Among 14 crystals of space group Cmmm, we look for one that reaches a volume per atom of 12.203 Å³, within 0.600 Å³, calculating each candidate with PBE in VASP 6.6.1.

Each candidate comes with a known mean atomic mass, as listed below:

| candidate | mean atomic mass (u) |
|---|---|
| AlCu2Pt | 87.29 |
| NbSi3C4 | 28.15 |
| Zn5Co8B4 | 49.51 |
| In4SbAs3 | 100.73 |
| TiSiO4 | 23.32 |
| Nb2O5 | 37.97 |
| Ti2CN | 30.44 |
| Tb4Ni13C4 | 68.89 |
| CoMoSi4 | 44.54 |
| NaLiNb2O6 | 31.17 |
| Co2NiPt | 92.91 |
| Li3SbTe4 | 81.62 |
| CaGe2 | 61.78 |
| TaSO | 76.34 |

Earlier results for crystals of space group Cmmm guide the search. In these crystals, the volume per atom is mostly larger when the mean atomic mass is higher.

For NbSi3C4, the first candidate, the calculated volume per atom is 9.317 Å³.

Since the value is too low, we choose CoMoSi4, with a higher mean atomic mass of 44.54 u. The calculation gives 13.050 Å³.

A linear estimate from the last two results points to a mean atomic mass near 40.82 u. The closest remaining candidate is Nb2O5 (37.97 u), which yields 14.048 Å³.

With Nb2O5, the result departs from the target despite the rule of thumb, so the mean atomic mass alone does not settle it. A lower mean atomic mass should bring the value down, so we try Ti2CN (30.44 u) and find 9.874 Å³.

A linear estimate gives a mean atomic mass of about 34.64 u. NaLiNb2O6 comes nearest among the remaining candidates, with 31.17 u, and its result is 11.863 Å³.

This value meets the target of 12.203 Å³, so the search has found its crystal.